Calculations with PBE0 in VASP are used to find out which pressure brings the band gap of Sc3GaO6 (R3) to 7.19 eV, to within 0.01 eV. The crystal structures used here had been relaxed beforehand with a different method, LDA. Only a fixed set of settings is available for the runs, namely 0, 4, 8 and 12 GPa.

At 0 GPa, the first calculation gives 7.09 eV. Since the first result was too low and it came from the setting at the very end of the range, the search had to move in the only direction left. This led to 4 GPa, which gave 7.15 eV.

Following a straight line through the last two points, the target should be reached at about 6.7 GPa. At 8 GPa, the closest setting available, the result is 7.21 eV. The search ends without a match. The results for 4 GPa and 8 GPa bracket the target of 7.19 eV, but both are outside the tolerance, and there is no setting between them. The nearest result is 7.21 eV, from 8 GPa. Drawing a straight line between the two results gives an estimate of about 6.7 GPa for the target.